**Determination of the biaxial strain in the (001) plane at which ZrO2 (P4_2/nmc) reaches a specified mean nearest-neighbour distance**

The aim is to determine the biaxial strain in the (001) plane for which ZrO2 (P4_2/nmc) attains a mean nearest-neighbour distance of 2.092 Å, within a tolerance of 0.001 Å. The calculations are carried out in Quantum ESPRESSO with rVV10. Calculations are available only at the following settings: 0, +1, +2 and +3 %.

A first calculation at +3 % returns 2.122 Å. So far the result is too high. It is known that stretching a crystal usually moves its atoms apart. The search therefore moves to +2 %, which yields 2.112 Å.

The straight line defined by the last two runs meets the target at approximately 0.0 %. The next run is therefore made at 0 %, the nearest available setting, giving 2.092 Å. This value meets the target of 2.092 Å within the tolerance, which concludes the search.